## Search for the pressure that yields a specified lattice parameter c in Ga2Cd2O5 (P-3m1)

The question addressed here is which pressure yields a lattice parameter c of 12.19 Å for Ga2Cd2O5 (P-3m1), within 0.02 Å. It is answered by rev-vdW-DF2 calculations in Quantum ESPRESSO. The set of settings for which runs are possible is limited to 0, 2, 4 and 6 GPa.

Starting at 4 GPa, the calculation yields 12.30 Å.

Because pressure usually shortens the lattice parameters, and the current value is too high, the search was moved to 6 GPa. There, 12.19 Å was obtained. This is within the tolerance of the target, 12.19 Å, and the search was ended after two runs.